### Finding the biaxial strain in the (001) plane that gives BaSrHfSnO6 (P4_2/mmc) its target density

At which biaxial strain in the (001) plane does the density of BaSrHfSnO6 (P4_2/mmc) come to 7.660 g/cm³, within 0.030 g/cm³? We answer this with PET-MAD-S 1.6 runs in UPET 0.3.1. The only settings we can calculate are -4.5, -3, -1.5 and 0 %.

At 0 % the calculation returns 7.323 g/cm³. The value so far is too low. Since stretching a crystal usually lowers its density, the next run moves to −3 %, which gives 7.661 g/cm³. The result falls within the tolerance, and the search ends.